I look among 12 crystals of four elements for one with a band gap of 2.6 eV within 0.2 eV, calculating each candidate in turn with r2SCAN+D3(BJ) in the unnamed plane-wave code. Earlier calculations provide the mean nearest-neighbour distance for each candidate, as follows.

```
candidate    structure  mean nearest-neighbour distance (Å)
ZrHfTe2Se2        P2/m                                 2.74
Mg2SiSnO6           R3                                 1.87
InPSe2S2            C2                                 2.18
Al3Ga2InP6        P31m                                 2.37
Y3Sc4InN8         Pmmm                                 2.32
MgHfSi2O7           C2                                 1.70
AlGa2In3Sb6         Cm                                 2.69
InCuSeS             Cc                                 2.37
CaMgSn2O6           R3                                 2.07
K2TaNbO6          Imm2                                 2.10
Zn2SiGeSe6          R3                                 2.40
Zn2SiGeP4          I-4                                 2.28
```

Among crystals of four elements, those with a larger mean nearest-neighbour distance have mostly shown a smaller band gap in earlier results. I relied on this when selecting candidates.

1. My first calculation is for CaMgSn2O6 and gives 3.5 eV.
2. To bring the value down, I pick InPSe2S2, with a larger mean nearest-neighbour distance (2.18 Å), and get 2.1 eV.
3. Drawing a straight line through the last two results, I expect the target at a mean nearest-neighbour distance of about 2.14 Å. K2TaNbO6, with 2.10 Å, is nearest and gives 2.5 eV.

This is the crystal I was looking for.